BaS (rock salt): strain along [001] under uniaxial stress for a specified density

Goal: a density of 4.434 g/cm³ for BaS (rock salt), within 0.006 g/cm³, set by strain along [001] under uniaxial stress. All runs are PBEsol calculations in VASP. The available settings are limited to -2, -1, 0, +1 and +2 %. No other values can be run.

Starting at -1 % gives 4.401 g/cm³.

Stretching a crystal usually lowers its density. As the value is too low, -2 % is the next setting to try. It gives 4.433 g/cm³. With this result inside the tolerance, the search ends. It took two runs.